For Sc2Ge2Te5 (P-3m1), the biaxial strain in the (0001) plane giving a minimum direct gap of 0.793 eV, with a tolerance of 0.005 eV, was searched for. The calculations were carried out at the LDA level using GPAW 26.7.0 with local orbitals. All structures had been relaxed previously, using rev-vdW-DF2. For this search, computations are limited to the settings -1, 0, +1 and +2 %.

The search was started at 0 %. The result was 0.808 eV.

With the value above the target and only one run available, a second point was required. At -1 %, 0.826 eV was obtained.

According to a straight line through the last two runs, the target lies at about +0.8 %. The closest setting available, +1 %, gave 0.782 eV.

No setting is found that meets the tolerance. The results for the neighbouring settings 0 % and +1 % enclose the target of 0.793 eV without reaching it closely enough. The best result, 0.782 eV, is recorded for +1 %. Linear interpolation gives about +0.6 % as the point where the target would be met.